Search over share of Ge replaced by In for a given lattice parameter b of Si2Ge5Sn (Cm)

Aim: find the share of Ge replaced by In at which the lattice parameter b of Si2Ge5Sn (Cm) reaches 8.3482 Å, within 0.0100 Å. Calculations with MACE-MPA-0 in MACE answer this. Runs are possible only at 0, 5, 10 and 20 %.

Run 1 is at 10 %. It gives 8.2410 Å. The value is too low. One run does not show the direction. A second run at 0 % gives 8.1287 Å.

A straight line through the last two runs reaches the target at about 19.5 %. The nearest available setting is 20 %. It gives 8.3437 Å. This is within the tolerance. The search ends.